The aim here is to find the strain along [100] under uniaxial stress at which ScAl3Ga4N8 (Pm) has a band gap of 2.585 eV, give or take 0.007 eV. Each run uses PBEsol in Quantum ESPRESSO 7.5. The available settings are limited to -3, -2, -1 and 0 %.

We start at -2 %, which gives 2.637 eV.

The value is too high so far. One run is not enough to tell which direction helps, so we try -1 % next, which gives 2.686 eV.

A straight line through the last two runs reaches the target at about -3.1 %. The nearest available setting is -3 %, which gives 2.584 eV.

That is within tolerance of the target, so the search stops here after three runs.

For reference, the runs described so far are collected below in the order in which they were made.

<table>
<tr><th>strain (%)</th><th>band gap (eV)</th></tr>
<tr><td>-2</td><td>2.637</td></tr>
<tr><td>-1</td><td>2.686</td></tr>
<tr><td>-3</td><td>2.584</td></tr>
</table>